Dependence of the lattice parameter a of MoSi2 (I4/mmm) on the pressure

At what pressure does the lattice parameter a of MoSi2 (I4/mmm) come to 3.1815 Å, within 0.0020 Å? To find out, calculations were run with r2SCAN in GPAW 26.7.0. Calculations are available only at the settings 0, 2.5, 5 and 7.5 GPa.

A first calculation at 2.5 GPa gives a value of 3.1937 Å.

The value so far is too high. Since pressure usually shortens the lattice parameters, the next run used 5 GPa, which gave 3.1813 Å.

That result is within the tolerance, and the search is complete after two runs.

Between the runs, an interpolated estimate gives about 4.96 GPa as the setting for exactly 3.1815 Å.